The target is a density of states near the Fermi level of 0.440 states/eV per atom, with a tolerance of 0.020 states/eV per atom. There are 14 sheets that contain zirconium to choose from. We calculate them one at a time, with PBE in VASP 6.6.1. For each candidate, the mean nearest-neighbour distance has been calculated before. These values are collected below.

```
candidate     mean nearest-neighbour distance (Å)
ZrTaMoSe6                                   2.607
ZrHfTiSe6                                   2.617
ZrWSe4                                      2.595
ZrMoS4                                      2.460
Zr2HfSnTe8                                  2.904
ZrSnTe2Se2                                  2.790
ZrTaSnSe6                                   2.644
ZrTiMoS6                                    2.457
ZrTiTaS6                                    2.474
Zr2HfPtTe8                                  2.823
Zr2Sn2Te3Se5                                2.744
ZrWS4                                       2.459
Zr2Mo2Te3Se5                                2.648
ZrSiSnC                                     2.173
```

Earlier work on sheets that contain zirconium gives us a hint. If the mean nearest-neighbour distance is larger, the density of states near the Fermi level is mostly lower. We follow this hint when choosing.

The first candidate is ZrSnTe2Se2. Its density of states near the Fermi level comes out as 0.283 states/eV per atom. This result is too low. So we pick a crystal with a smaller mean nearest-neighbour distance. We choose ZrTaSnSe6, whose mean nearest-neighbour distance is 2.644 Å. It gives 0.253 states/eV per atom. Here the rule of thumb fails. ZrTaSnSe6 moved us away from the target. The mean nearest-neighbour distance does not explain everything. We continue. We are below the target. Next is ZrTiTaS6, with a smaller mean nearest-neighbour distance of 2.474 Å. Its result is 0.448 states/eV per atom. This is the crystal we were looking for. The search stops here.